# Dependence of the volume per atom of AlN (wurtzite) on biaxial strain in the (0001) plane

At which biaxial strain in the (0001) plane does the volume per atom of AlN (wurtzite) come to 10.69 Å³, within a tolerance of 0.02 Å³? This is established through calculations with MEAM using LAMMPS 22 Jul 2025. Results can be obtained at 0, +1.5, +3 and +4.5 %, and at no other settings.

The search begins at 0 %, where the result is 10.44 Å³. The result so far is too low. The relation that stretching a crystal usually gives it more volume determines the side on which the search continues, and the calculation at +3 % yields 10.69 Å³. This agrees with the target within the tolerance, so no further calculation is required.